# The density of HfO2 (P4_2/nmc) as a function of strain along [100] under uniaxial stress: search for the target value

For HfO2 (P4_2/nmc), the strain along [100] under uniaxial stress giving a density of 10.11 g/cm³ within 0.01 g/cm³ is located with PBE calculations in the unnamed plane-wave code. Results can be obtained at -1.5, 0, +1.5 and +3 % and at no intermediate or additional settings.

A first run is made at 0 %, giving 10.22 g/cm³. It is known that stretching a crystal usually lowers its density. With the current value too high, +3 % was therefore chosen next, and 10.11 g/cm³ was obtained. This result lies within the tolerance of the target value, so no further runs were made.